Let us ask at what biaxial strain in the (0001) plane the density of CaAlCuSb2 (P3m1) equals 4.96 g/cm³, allowing a tolerance of 0.01 g/cm³. The answer comes from calculations with PBEsol, made in GPAW. For this question the available settings are -0.75, 0, +0.75 and +1.5 %, and the answer must be drawn from among them.

At 0 %, the starting point, the result is 4.92 g/cm³.

The value so far is too low. Since stretching a crystal usually lowers its density, the next setting lies on the side that corrects this, and it is −0.75 %. It gives 4.96 g/cm³. The result meets the target of 4.96 g/cm³ within the tolerance, which ends the search after two runs.